# Screening crystals that contain niobium for a chosen density

Among 13 crystals that contain niobium, one with a density of 7.241 g/cm³, within 0.300 g/cm³, is sought. Candidates are calculated one at a time with PBEsol in VASP. For all candidates the mean atomic mass is known beforehand:

```
candidate    structure  mean atomic mass (u)
NbZn3       Cu3Au type                 72.26
NbInSn2O6       P4/mmm                 54.11
NbW3Si3Ge         Pmm2                100.16
ZrNbCN            P3m1                 52.54
Sr3HfNb2O9       P-3m1                 51.41
TiNb7N8           P2/m                 50.64
Hf3Nb3B4          Amm2                 85.74
NbNiPt            Imm2                115.56
ZrTaNb5N7           Cm                 59.63
Ta4NbC5           R-3m                 87.68
Ta2NbW3C6           Cm                 89.87
NbAl           WC type                 59.94
Nb2MoCN2         P-6m2                 53.63
```

Earlier results for crystals that contain niobium show that those with a higher mean atomic mass mostly have a higher density. This guides the choice. Calculated first, NbNiPt gives 13.549 g/cm³. This is more than the target, which points toward a lower mean atomic mass. NbAl, with 59.94 u, gives 5.886 g/cm³. Linear estimate from the last two results: a mean atomic mass of about 69.77 u. Next is NbZn3, nearest at 72.26 u, giving 8.230 g/cm³. The results so far and the rule that guided the search place the wanted mean atomic mass between 59.94 u and 72.26 u, but no untried candidate falls in that range. The closest result, after three runs, was that of NbZn3, at 8.230 g/cm³.